We're looking through 11 crystals that contain selenium for a minimum direct gap of 0.37 eV, with a tolerance of 0.05 eV. The minimum direct gap of each candidate is calculated with LDA in GPAW 26.7.0 as we go. These calculations start from structures relaxed earlier with another method, namely PBE. Each candidate comes with a known mean atomic mass:

| candidate | structure | mean atomic mass (u) |
|---|---|---|
| SnSe2 | I-42d | 92.22 |
| Cd5PbTe5Se | P3m1 | 123.85 |
| Mg4Te3Se | P3m1 | 69.87 |
| Zn3CdSe2S2 | P3m1 | 66.33 |
| ZnCdSeS | Cm | 72.21 |
| Na3YZnSe4 | P-43m | 59.90 |
| ZnSe2 | Pa-3 | 74.44 |
| Pb4Te2SeS | C2/m | 149.38 |
| CaHgSnSe3 | P-6 | 99.38 |
| Cd4SeS3 | Amm2 | 78.10 |
| Mg8SeS7 | P3m1 | 31.11 |

Earlier results for crystals that contain selenium show that those with a higher mean atomic mass mostly have a smaller minimum direct gap, so we use that to choose.

The search opens with ZnCdSeS, with a minimum direct gap of 0.73 eV.

The result exceeds the target, and the search turns to a higher mean atomic mass. The choice is SnSe2, at 92.22 u, which yields 1.10 eV.

That didn't go as expected. With SnSe2 we landed further from the target, so clearly the mean atomic mass isn't all that matters. To bring the result down, we choose Cd5PbTe5Se, whose mean atomic mass is higher at 123.85 u. The calculation gives 0.34 eV.

This is the crystal that meets 0.37 eV, and we stop.